We asked at which share of Sb replaced by Bi the longitudinal speed of sound of ScSb (rock salt) reaches 4.33 km/s, to within 0.05 km/s, and answered this with PBEsol calculations in VASP 6.6.1. The setting can take only the values 0, 25, 50, 75 and 100 %, and no other values were available for the calculations.

The search begins at 100 %, with a result of 3.65 km/s. Because the first run was made at an extreme setting and its value came out too low, the search can move in one direction only. With 75 %, the result is 3.83 km/s. A straight line through the last two runs reaches the target at about 6 %. The nearest available setting is 0 %, which gives 4.65 km/s. The linear estimate based on the last two runs is about 29 %. At 25 %, the nearest setting available, the result is 4.32 km/s. This is within the tolerance, so the search is complete.